# Strain along [010] under uniaxial stress as a means to set the minimum direct gap of AlGaIn2S5O (Cm)

For AlGaIn2S5O (Cm), the minimum direct gap is to reach 1.136 eV, within 0.020 eV. The strain along [010] under uniaxial stress needed for this is found with r2SCAN calculations in VASP 6.6.1. The available runs are limited to -3.6, -2.4, -1.2 and 0 %.

At 0 %, the first run gives 1.171 eV. Too high a result at the end of the range leaves only one direction open. The first run gave such a result. The next run therefore uses −2.4 %. It yields 0.997 eV. Since the target lies between the values at −2.4 % and 0 %, the next run is at −1.2 %. This gives 1.090 eV. No setting meets the target of 1.136 eV. It lies between the results for −1.2 % and 0 %, which are neighbours. Both miss the tolerance. The nearest result is 1.171 eV, from 0 %. Linear interpolation puts the target at about −0.5 %.

The table below lists all runs in the order in which they were made.

```
strain (%),minimum direct gap (eV)
0,1.171
-2.4,0.997
-1.2,1.090
```